# Tuning the density of Hf5Al2C3 (R-3m) by pressure

At which pressure does the density of Hf5Al2C3 (R-3m) reach 10.9 g/cm³, within 0.1 g/cm³? We answer this with PET-OMAD-S calculations in UPET. Only the settings 0, 4, 8 and 12 GPa are available, so the search is limited to these values.

The first run, at 0 GPa, gives 10.5 g/cm³. Because pressure raises the density and the current value is too low, the next setting to try is 8 GPa. This yields 11.1 g/cm³. A linear estimate based on the last two runs gives 5.3 GPa. Next is 4 GPa, the closest available setting, with a result of 10.8 g/cm³. The result matches the target within the tolerance, so we stop here.